Screening of crystals of space group P-3m1 for a target transverse speed of sound

Among 12 crystals of space group P-3m1, a crystal with a transverse speed of sound of 1.5 km/s, within 0.2 km/s, was sought. The transverse speed of sound was calculated for one candidate at a time with PBEsol in VASP 6.6.1.

Values of the volume per atom from earlier calculations are collected below for all candidates.

| candidate | volume per atom (Å³) |
|---|---|
| TiNb2C3 | 10.652 |
| ZnPb2Te3 | 29.554 |
| KAu3Se2 | 26.980 |
| BaSr2Ti3O9 | 12.067 |
| Al3Fe2Ni | 11.464 |
| GaAu2BiO4 | 14.447 |
| VMoC2 | 9.709 |
| Y3Mg2In | 25.980 |
| FeNiSe2 | 14.297 |
| Zr2BC | 13.472 |
| Mg3ZnGe2O8 | 11.009 |
| Ca3Sb2 | 31.994 |

The choice of candidates relied on earlier results for crystals of space group P-3m1, in which the transverse speed of sound is mostly lower where the volume per atom is larger.

First, Mg3ZnGe2O8 was calculated. The result is 3.3 km/s. The result is too high. The next candidate, GaAu2BiO4, has a larger volume per atom (14.447 Å³) and gives 1.6 km/s. This crystal is the one sought, and the search ends after two runs.